Which of 12 crystals of space group I-4m2 has a maximum zone-centre phonon frequency without LO shift of 604.51 cm⁻¹, within 10.00 cm⁻¹? Candidates are calculated one at a time, using PET-OMAD-S in UPET. Below, each candidate appears with its known mean atomic mass.

| candidate | mean atomic mass (u) |
|---|---|
| Al2GaAs3 | 58 |
| Al3AsN2 | 31 |
| Be2HgTe2Se | 92 |
| SiSn | 73 |
| AlGa2SbP2 | 58 |
| TiNiRuSi2 | 53 |
| Al2GaN3 | 28 |
| Al2GaP3 | 36 |
| Zn4BeS5 | 43 |
| Zn3TeS2 | 65 |
| Zr2Al3Ga3 | 59 |
| Al3SbAs2 | 59 |

For crystals of space group I-4m2, mean atomic mass and maximum zone-centre phonon frequency without LO shift tend to move in opposite directions. Earlier results show a higher mean atomic mass mostly paired with a lower maximum zone-centre phonon frequency without LO shift. This steers the choice. The first candidate is TiNiRuSi2. Its maximum zone-centre phonon frequency without LO shift comes out at 557.45 cm⁻¹. The result falls short of the target. So the search moves to a lower mean atomic mass, picking Zn4BeS5 (43 u). The result is 562.25 cm⁻¹. Too low. Al2GaP3, with a lower mean atomic mass of 36 u, comes next. It yields 441.55 cm⁻¹. Al2GaP3 breaks the rule of thumb. Its result lies further from the target. So the mean atomic mass is not all that counts. We need a higher result, which points to a lower mean atomic mass. Al2GaN3, with 28 u, gives 758.80 cm⁻¹. The linear estimate calls for a mean atomic mass near 32 u. The closest remaining candidate is Al3AsN2, with 31 u. The result is 599.23 cm⁻¹. This crystal meets the target of 604.51 cm⁻¹. The search stops.